We search 11 crystals that contain indium for a crystal with a Debye temperature of 536.1 K, accepting deviations up to 20.0 K. Each candidate is calculated separately with PBEsol in VASP. Values of the volume per atom from earlier calculations are available for all candidates and are listed below.

```json
[
  {"candidate": "GaInCu2Se4", "structure": "I-4", "volume per atom (Å³)": 22.8},
  {"candidate": "GaIn3SbP3", "structure": "Pm", "volume per atom (Å³)": 26.2},
  {"candidate": "Sc2AlInN4", "structure": "P2/m", "volume per atom (Å³)": 10.9},
  {"candidate": "In2Ni", "structure": "antifluorite", "volume per atom (Å³)": 19.2},
  {"candidate": "AlIn2Sb2P", "structure": "P3m1", "volume per atom (Å³)": 29.6},
  {"candidate": "ZnIn2Se2S2", "structure": "Cmm2", "volume per atom (Å³)": 25.0},
  {"candidate": "InCd2AuSe4", "structure": "I-42m", "volume per atom (Å³)": 27.7},
  {"candidate": "Sc3In2N5", "structure": "I4/mmm", "volume per atom (Å³)": 11.8},
  {"candidate": "Ga3InAsP3", "structure": "P3m1", "volume per atom (Å³)": 22.0},
  {"candidate": "InCuTe2", "structure": "I-42d", "volume per atom (Å³)": 29.6},
  {"candidate": "GaIn3N4", "structure": "Pm-3m", "volume per atom (Å³)": 11.9}
]
```

In earlier results for crystals that contain indium, those with a larger volume per atom have mostly shown a lower Debye temperature, and the selection of candidates relies on this. We begin with Ga3InAsP3, and the calculation gives 359.5 K. To raise the value toward the target, a crystal with a smaller volume per atom is chosen next: GaIn3N4, at 11.9 Å³, which gives 523.7 K. This crystal thus meets the target within the tolerance, which concludes the search after two runs.